## Screening crystals of space group Cm by minimum optical phonon frequency

The task is to find, among 11 crystals of space group Cm, one with a minimum optical phonon frequency of 38 cm⁻¹, to within 4 cm⁻¹. Each candidate needs its own PET-OMat-S calculation in UPET. The table below lists the bulk modulus of each candidate, taken from earlier calculations.

```
candidate    bulk modulus (GPa)
Ta2W3MoC6                336.42
In8SbP7                   53.34
Ga5As2P3                  68.19
VSi5SnC5                 164.70
AlGa2In2As5               55.38
Y3Al5N8                  142.81
Ti2FeSeS3                 60.84
TaCo3Cu2                 169.73
Al2Ga3Sb3N2               71.21
Co2Ni3Cu2                179.68
Na2Au2GePb                40.08
```

We pick candidates with a simple rule that holds for crystals of space group Cm: a higher bulk modulus usually comes with a higher minimum optical phonon frequency.

For Y3Al5N8, the first candidate, you obtain 94 cm⁻¹. To bring the value down, you take Na2Au2GePb, with a lower bulk modulus (40.08 GPa), and obtain 39 cm⁻¹. That matches the target of 38 cm⁻¹, and the search ends after two runs.